The aim is to find the strain along [0001] under uniaxial stress at which AlIn2N3 (P3m1) has a minimum direct gap of 0.331 eV, to within 0.006 eV. Calculations use LDA in CP2K. Calculations can be done at 0, +0.5, +1 and +1.5 % only, which sets the resolution of the answer.

We start at 0 % and obtain 0.443 eV. Run one was made at the edge of the available settings. Its value was too high, which leaves settings on one side only. Setting +1 % comes next and gives 0.369 eV. The straight line through the last two results meets the target at roughly +1.51 %. Running at the nearest setting, +1.5 %, gives 0.331 eV. This is within the tolerance, so the search stops here.